## Finding the right biaxial strain in the (100) plane for the volume per atom of MgZnO2 (I-42d)

Our aim was to tune the biaxial strain in the (100) plane until the volume per atom of MgZnO2 (I-42d) came within 0.01 Å³ of 12.32 Å³. All runs were done in MACE with MACE-MPA-0. Our choice was restricted to the settings we could actually run, which were -1, -0.5, 0, +0.5 and +1 %.

We started at -1 % and got 12.18 Å³. So far the value is too low. We know that stretching a crystal usually gives it more volume, so the next step was -0.5 %, which gave 12.22 Å³. We moved in the right direction, just not far enough. Going on to +0.5 % gives 12.29 Å³. Drawing a straight line through the last two results puts the target near +0.93 %, so we ran the closest available setting, +1 %, and got 12.32 Å³. We stopped here, since this result is within the tolerance. In total the search took four runs.